The question is at which biaxial strain in the (001) plane the volume per atom of LuYSi2O7 (C2) reaches 12.65 Å³, within 0.02 Å³. Calculations with PET-OMAD-S in UPET 0.3.1 answer it. Each run must use one of the settings -1.6, -0.8, 0, +0.8 and +1.6 %.

At 0 % the result is 12.83 Å³.

It is known that stretching a crystal usually gives it more volume. The value reached so far is too high. The next run therefore uses −0.8 %. Its result is 12.74 Å³.

Drawing a straight line through the last two results gives about −1.60 %. The closest setting available is −1.6 %. It yields 12.65 Å³.

This lies within the tolerance, and the search ends.